WMo2Si6 (C222): biaxial strain in the (010) plane required for a target mean nearest-neighbour distance

Search over the biaxial strain in the (010) plane for WMo2Si6 (C222), target mean nearest-neighbour distance 2.5365 Å, tolerance 0.0030 Å. Method SevenNet-0, program SevenNet 0.13.0. Runs can be set up at -1.5, -0.75, 0, +0.75 and +1.5 %. Intermediate settings are not possible.

The first calculation, at 0 %, yields 2.5504 Å. Value too high at this point. Because stretching a crystal usually moves its atoms apart, the correction points toward −0.75 %. Run at −0.75 %: 2.5366 Å. The target was 2.5365 Å, and this result is within tolerance. Done.